## Picking one of the crystals of space group I4/mmm by its elastic constant C11

Among 15 crystals of space group I4/mmm, we want one whose elastic constant C11 is 52.85 GPa, within 10.00 GPa. The elastic constant C11 comes from MACE-MPA-0 calculations in MACE, one crystal at a time.

For each candidate, the mean nearest-neighbour distance is known from earlier work. Here are the values.

```
candidate  mean nearest-neighbour distance (Å)
V8Au                                      2.54
TaV4C5                                    2.05
Sc2AlInN4                                 2.16
SrMnSn2                                   3.00
Co4IrSi10                                 2.34
SrCaSb                                    3.38
YSc2InN4                                  2.31
Y2InSn5                                   3.32
Ce2CuO4                                   2.20
WAs2                                      2.69
Ta2MoSi6                                  2.63
TaCo2W2                                   2.57
Sr3Rh2O7                                  2.15
Sn3Te2S                                   3.00
Sc3In2N5                                  2.25
```

This rule holds for crystals of space group I4/mmm in earlier results: if the mean nearest-neighbour distance is larger, the elastic constant C11 is mostly lower. It guides the search.

The first candidate is Sc2AlInN4. The calculation gives 337.82 GPa. The result is too high, so we go to a larger mean nearest-neighbour distance. The next candidate is Sn3Te2S (mean nearest-neighbour distance 3.00 Å). We get 67.63 GPa. The result is too high. Next comes a crystal with a larger mean nearest-neighbour distance. We take Y2InSn5 (3.32 Å) and get 91.89 GPa. The rule of thumb fails for Y2InSn5. Its result moved away from the target. So the mean nearest-neighbour distance alone does not decide it. We go on. Since the result is too high, the next choice is SrCaSb, with a larger mean nearest-neighbour distance of 3.38 Å. The calculation gives 58.27 GPa. This is the crystal we were looking for.